Using PBEsol in ABINIT, we calculated the electronic permittivity of one candidate at a time, looking among 16 crystals that contain nitrogen for a value of 5.347 within 0.200.

From earlier calculations, the minimum direct gap was available for all candidates, as shown here.

```
candidate    structure  minimum direct gap (eV)
YScInN3           P3m1                     2.00
YScInN3           Imm2                     1.46
AlN          NiAs type                     5.08
YScGaN3           P3m1                     1.73
YAlN2             P3m1                     2.39
AlN          rock salt                     5.65
Al5C3N        P6_3/mmc                     2.04
KCSN              Pbcm                     3.99
AlN        zinc blende                     4.07
YGaN2            P-4m2                     1.75
ScAlIn2N4         R-3m                     1.77
ScAlGaN3          P3m1                     1.98
ScAlInN3          P3m1                     2.18
GaBN2             P3m1                     3.32
AlGaB2N4            Cm                     3.93
YScN2             P3m1                     1.94
```

The choice was guided by earlier results for crystals that contain nitrogen: among them, a larger minimum direct gap mostly came with a lower electronic permittivity. We began with YGaN2 and obtained 7.202. Being too high, the result led to the choice of GaBN2, a crystal with a larger minimum direct gap of 3.32 eV, which yielded 5.474. The result was within the tolerance of the target, which identified this crystal as the one sought.